Calculations with PBE+D3(BJ) in VASP, done one candidate at a time, are used to find which of 12 crystals that contain rhenium has a volume per atom of 20.1 Å³ within 0.1 Å³.

Known values of mean atomic mass for all candidates are listed below.

| candidate | mean atomic mass (u) |
|---|---|
| Re4Se3S5 (Cm) | 95.17 |
| Re3S4Cl (P-1) | 90.29 |
| ReWTe2Se2 (P3m1) | 130.53 |
| VReTeS3 (P3m1) | 76.82 |
| TiReSe3S (P3m1) | 83.84 |
| ReMo3Se3S5 (Cm) | 72.61 |
| ReSnSe3S (P3m1) | 95.65 |
| ReWSe2S2 (P3m1) | 98.69 |
| Re4TeSe5S2 (P3m1) | 110.95 |
| HfReTe2S2 (P3m1) | 114.00 |
| Re4Te3SeS4 (Pm) | 111.24 |
| ReWSe4 (P-6m2) | 114.32 |

Earlier results for crystals that contain rhenium show that those with a higher mean atomic mass mostly have a larger volume per atom. This guides the choice among the candidates.

ReMo3Se3S5 comes first. Its volume per atom is 18.0 Å³. The value is below the target. A candidate with a higher mean atomic mass, ReSnSe3S at 95.65 u, gives 21.6 Å³. Joining the two latest results by a straight line points to a mean atomic mass of roughly 86.05 u. TiReSe3S, with 83.84 u, is nearest among those left and yields 19.7 Å³. A straight line through the last two results puts the target at a mean atomic mass of about 86.33 u. Of the remaining candidates, Re3S4Cl comes nearest (90.29 u) and gives 20.1 Å³. This crystal matches the target of 20.1 Å³ and is the one that was looked for. The search ends after four runs.